Runs in VASP 6.6.1 with rev-vdW-DF2 are used to find the biaxial strain in the (0001) plane at which the density of GaBS2 (P-6m2) comes to 3.34 g/cm³, to within 0.01 g/cm³. The choice is restricted to -2.4, -1.2, 0, +1.2 and +2.4 %.

First run at 0 %: the result is 3.48 g/cm³. +1.2 % is tried next because the value so far is too high and stretching a crystal usually lowers its density. The result is 3.41 g/cm³. On a linear estimate the target lies at about +2.4 %. The nearest setting that can be used is +2.4 %. It gives 3.34 g/cm³. This lies close enough to the target of 3.34 g/cm³, and the search stops after three runs.